# Searching crystals of space group C2/m for a target minimum direct gap

The question is which of 13 crystals of space group C2/m reaches a minimum direct gap of 4.9 eV, within 0.2 eV. I compute the candidates one by one with PBE0 in VASP. The crystal structures had been relaxed with PBE before these calculations. I already have the mean atomic mass for every candidate, as listed here.

| candidate | mean atomic mass (u) |
|---|---|
| Si3GeO8 | 23.74 |
| Sc2AlCu3O6 | 33.63 |
| YTaPb2S6 | 87.66 |
| Mg5ZnO6 | 23.57 |
| Nb2O5 | 37.97 |
| TaPb2SbS6 | 90.95 |
| ZrSi3O8 | 25.29 |
| Sc2S3 | 37.22 |
| TiGe3O8 | 32.81 |
| TaPb2AsS6 | 86.26 |
| CsRbSc2Se4 | 78.02 |
| Hf3TiO8 | 59.28 |
| AlGa2Cu3O6 | 37.76 |

I chose candidates with this in mind: among crystals of space group C2/m, earlier results show that the minimum direct gap is mostly smaller where the mean atomic mass is higher.

My first calculation is for Mg5ZnO6 and gives 6.2 eV. The result is too high. I move to a higher mean atomic mass and try Nb2O5 (37.97 u), which gives 4.8 eV. It matches the target of 4.9 eV, so the search ends with this crystal.